At which share of N replaced by P does the lattice parameter c of BN (P6_3/mmc) reach 6.62 Å, within 0.06 Å? Calculations with rVV10 in the unnamed plane-wave code are used to answer this question. Within this study, a crystal can be computed at 0, 66.7, 83.3 and 100 % only.

Starting at 100 % gives a value of 7.90 Å. Since the first run already used an extreme setting and its result came out too high, there was no choice about the direction of the next step. That step was 66.7 %, with a result of 7.17 Å. The change was in the right sense but too small, and the search proceeds further, to 0 %, where the result is 6.64 Å. The value is acceptably close to 6.62 Å, and no further runs are required.